The lattice parameter a of ZrTe (WC type) depends on the share of Zr replaced by Ti, and the task is to find the setting at which it equals 3.793 Å within 0.001 Å. All calculations use PET-OMat-S in UPET. It should be kept in mind that the runs are restricted to the settings 0, 5.56, 12.5 and 25 %.

Starting at 12.5 %, the calculation returns 3.785 Å. With the value below the target and only one run available, it is not clear in which direction to proceed, so the setting is tried at 0 % as well. This gives 3.794 Å. With 3.794 Å at 0 %, the target of 3.793 Å is met, after two runs in total.